# RhSbSe (P2_13): steering its lattice parameter a with the share of Rh replaced by Ir

At which share of Rh replaced by Ir does the lattice parameter a of RhSbSe (P2_13) reach 6.181 Å, to within 0.001 Å? Calculations with PBEsol in VASP answer the question. The available runs cover 0, 25, 50, 75 and 100 % and nothing in between.

We start at 25 % and obtain 6.170 Å. The value is below the target. One point gives no direction, so we try 50 % next and get 6.176 Å.

Treating the change between the last two runs as linear, we expect the target near 71 %. The run at 75 %, the nearest available, gives 6.181 Å. This result falls inside the tolerance, and the search stops here.